We look among 13 crystals of 5 elements for a band gap of 1.266 eV within 0.080 eV, calculating one candidate after another with LDA in Quantum ESPRESSO 7.5. All structures had been relaxed with r2SCAN+D3(BJ) first.

The table gives the known mean atomic mass for every candidate.

```
candidate     structure  mean atomic mass (u)
HgH4C3NCl2          P-1                 29.60
Nb2W2TeSe2S5         Pm                 83.28
PTeH2C8F3           P-1                 20.91
ZrHfTeSeS2           Cm                 90.07
PH2C8OF3            P-1                 13.47
ZrTaW2Se5S3          Pm                 94.24
HgH4C3I2N           P-1                 46.22
ZrHf2Te3Se2S         Cm                113.45
PH2SeC8F3           P-1                 17.67
HC5SIO           P2_1/c                 26.22
ZrHfTeSeS2           Pm                 90.07
WMoTeSe2S            Pm                 99.57
ReMoTeSeS2         P3m1                 92.14
```

For crystals of 5 elements, earlier results link a higher mean atomic mass mostly to a smaller band gap. The next candidate is picked accordingly. For ZrHf2Te3Se2S, tried first, the band gap comes out at 0.000 eV. Too low. Next is Nb2W2TeSe2S5, whose mean atomic mass is lower (83.28 u). Result: 0.000 eV. Below the target, so a lower mean atomic mass is needed: HC5SIO, at 26.22 u, gives 0.945 eV. Too low, hence PH2C8OF3, with mean atomic mass 13.47 u, which is lower. It gives 1.403 eV. A linear estimate places the target near a mean atomic mass of 17.28 u. Of the remaining candidates, PH2SeC8F3 (17.67 u) is closest and yields 1.322 eV. So this crystal is the one sought.